For 10 crystals of three elements, the aim is to find one with a mean nearest-neighbour distance of 2.347 Å (tolerance 0.040 Å). The mean nearest-neighbour distance was obtained one candidate at a time, using PBE in VASP 6.6.1. Already known for each candidate is the mean atomic mass, as listed here:

```json
[
  {"candidate": "BeInP", "structure": "P4/nmm", "mean atomic mass (u)": 51.60},
  {"candidate": "Rb3AgO2", "structure": "R-3c", "mean atomic mass (u)": 66.05},
  {"candidate": "TiGeN2", "structure": "R-3m", "mean atomic mass (u)": 37.13},
  {"candidate": "RbNaAu2", "structure": "Heusler", "mean atomic mass (u)": 125.60},
  {"candidate": "TiWO4", "structure": "P-42_1m", "mean atomic mass (u)": 49.28},
  {"candidate": "NaNO3", "structure": "R3m", "mean atomic mass (u)": 17.00},
  {"candidate": "MgGeO2", "structure": "Cmc2_1", "mean atomic mass (u)": 32.23},
  {"candidate": "Cu5AuCl6", "structure": "R3", "mean atomic mass (u)": 60.62},
  {"candidate": "CaFe4Sb12", "structure": "Im-3", "mean atomic mass (u)": 101.45},
  {"candidate": "SiPN3", "structure": "Amm2", "mean atomic mass (u)": 20.22}
]
```

Previous results on crystals of three elements were used as a guide. For these, a higher mean atomic mass has mostly been accompanied by a larger mean nearest-neighbour distance.

The first candidate is NaNO3, for which a mean nearest-neighbour distance of 1.520 Å is obtained. The value is too low. A candidate with a higher mean atomic mass, Rb3AgO2 at 66.05 u, was calculated next and yields 2.454 Å. A straight line through the last two results puts the target at a mean atomic mass of about 60.43 u. Of the remaining candidates, Cu5AuCl6 comes nearest (60.62 u), and it gives 2.330 Å. The result lies within tolerance, so this is the crystal being searched for.